This section determines the biaxial strain in the (100) plane that brings the volume per atom of BiSb3Te5Se (Cm) to 31.4 Å³ within 0.1 Å³. The calculations use PBE+D3(BJ) in VASP. We can run the calculation only at -2.4, -1.2, 0, +1.2 and +2.4 %.

The first run, at 0 %, gives 31.1 Å³.

The value so far is too low. Since stretching a crystal usually gives it more volume, the next run moves to +2.4 %, which gives 31.7 Å³.

The last two runs, joined by a straight line, point to roughly +1.2 %. We choose +1.2 %, the nearest available setting, and find 31.4 Å³.

Here the result reaches the target of 31.4 Å³ within the tolerance, and the search ends.